The question addressed here is at which shear strain between [110] and [001] the mean nearest-neighbour distance of BAs (zinc blende) reaches 2.0964 Å, within 0.0008 Å, and it is answered by CHGNet 0.3.0 calculations in the chgnet package. Calculations are available only at 0, +1.12, +2.25 and +3.38 %, so the answer can be given only in terms of these settings.

The first setting tried is 0 %, which gives 2.0986 Å. With the first run at one end of the range producing a value that was too high, only settings lying on one side were left to examine. Of these, +2.25 % came next, and the result was 2.0901 Å.

The target therefore lies between the results at 0 % and +2.25 %, so the next run is made at +1.12 %, between the two, and gives 2.0962 Å. This lies within the tolerance of the target, and the search therefore ends here.